Finding a crystal with a wanted maximum gap near the Fermi level among point defects in crystals that contain oxygen

Which of these 11 point defects in crystals that contain oxygen reaches a maximum gap near the Fermi level of 2.93 eV, to within 0.10 eV? To find out, we run PBE calculations in SIESTA 5.4.2, one crystal after another.

Earlier calculations give the distance to the site's neighbours of all candidates, collected in the following table.

| candidate | crystal structure | defect | mean distance to neighbours (Å) |
|---|---|---|---|
| SrTiO3 | P4/mmm | La-doped, +1% biaxial strain in the (001) plane, cell of 30 atoms | 2.7601 |
| SrZrO3 | cubic perovskite | Ta-doped, cell of 40 atoms | 2.0154 |
| CdO | rock salt | H-doped, cell of 32 atoms | 2.4259 |
| Zn2Sn3O8 | P6_3mc | Bi-doped, cell of 26 atoms | 2.4446 |
| HfZn2O4 | spinel | Sc-doped, cell of 28 atoms | 2.0050 |
| SiO2 | P1 | 6.25% N | 1.7090 |
| ZnIn2O4 | spinel | 12.5% Ge | 2.0261 |
| RbLuO2 | R-3m | 14.3% Hf | 2.1622 |
| TiO2 | Fd-3m | Ge-doped, cell of 24 atoms | 1.7700 |
| Mg4SiGeO8 | P3m1 | Sb-doped, cell of 28 atoms | 2.3777 |
| HfO2 | P2_1/c | 12.5% Nb | 2.1447 |

For point defects in crystals that contain oxygen, earlier calculations suggest that as distance to the site's neighbours rises, maximum gap near the Fermi level tends to fall. The choice of the next candidate follows this trend. Our first calculation is for Bi-doped Zn2Sn3O8, with a result of 1.40 eV. Too low, so we pick a candidate with a smaller distance to the site's neighbours. ZnIn2O4 with 12.5% Ge has 2.0261 Å and gives 0.90 eV. For ZnIn2O4 with 12.5% Ge, the value went the wrong way despite the rule of thumb. The distance to the site's neighbours does not tell the whole story. Since we fell short, the next choice is SiO2 with 6.25% N, with a smaller distance to the site's neighbours of 1.7090 Å. Its result is 4.11 eV. The last two results, joined by a straight line, point to a distance to the site's neighbours near 1.8256 Å. Running Ge-doped TiO2, whose distance to the site's neighbours of 1.7700 Å is the nearest among those left, gives 3.38 eV. Above target. Going to a larger distance to the site's neighbours, we calculate Sc-doped HfZn2O4 (2.0050 Å) and get 2.84 eV. This is the crystal we were looking for, and the search ends here.